# Locating the pressure at which SnSiO4 (P2_1) reached the desired effective electron mass

In this section, the pressure was sought at which the effective electron mass of SnSiO4 (P2_1) reached 0.51 mₑ to within 0.01 mₑ. The runs were made with PBE in Quantum ESPRESSO. Only the settings 0, 1.5, 3, 4.5 and 6 GPa were open to calculation.

Starting at 0 GPa, the calculation gave 0.60 mₑ. The first run used the extreme setting at one end of the available range, and its value was already too high. Only settings on one side of it could therefore bring the value down, and the next run used 1.5 GPa, which gave 0.54 mₑ. The previous step had fallen short of the target while going in the right direction, so 3 GPa was taken next. It gave 0.51 mₑ. Since the value was within the tolerance, the search concluded, having required three runs in all.